The aim was to find the biaxial strain in the (0001) plane at which the density of states near the Fermi level of FeNiPt (P3m1) came to 0.95 states/eV per atom, within 0.01 states/eV per atom. The runs used PBEsol in Quantum ESPRESSO. Only a fixed set of settings was available for the simulations: 0, +1, +2 and +3 %.

The initial run was made at 0 % and gave 0.84 states/eV per atom. Since the first run, at one end of the settings, had landed too low, the remaining candidates all lay on one side of it. The calculation at +2 % followed and returned 0.91 states/eV per atom. Drawing a straight line through the two latest results suggested about +3.1 %. The nearest setting, +3 %, gave 0.95 states/eV per atom. This result fell within the tolerance, so no further runs were needed. In all, the search took three runs.